The density is to be 5.6 g/cm³, within 0.4 g/cm³, for one of 12 crystals of two elements. Candidates are calculated singly with LDA, using the unnamed code.

The candidates are listed below with their mean atomic mass, which is known beforehand.

| candidate | structure | mean atomic mass (u) |
|---|---|---|
| CaF2 | fluorite | 26 |
| Ti3Al | P-6m2 | 43 |
| TiOs | CsCl type | 119 |
| Ag2O | Pn-3m | 77 |
| CdTe | zinc blende | 120 |
| ZnAu | CsCl type | 131 |
| SnO2 | Cm | 50 |
| CO2 | I-42d | 15 |
| FeB4 | Pnnm | 20 |
| SnO2 | Amm2 | 50 |
| IrSn2 | fluorite | 143 |
| WS2 | P4/mmm | 83 |

Among crystals of two elements, a higher mean atomic mass has mostly gone with a higher density in earlier results, and we use this to choose. The calculation for FeB4, taken first, gives 4.8 g/cm³. Since the value falls short of the target, we choose a higher mean atomic mass: CaF2 (26 u), which gives 3.4 g/cm³. CaF2 does not follow the rule of thumb: its result lies further from the target. Other factors besides the mean atomic mass matter, and we continue. Since the value falls short of the target, we choose a higher mean atomic mass: SnO2 (Cm) (50 u), which gives 5.8 g/cm³. That matches the target within the tolerance, and the search is complete after three runs.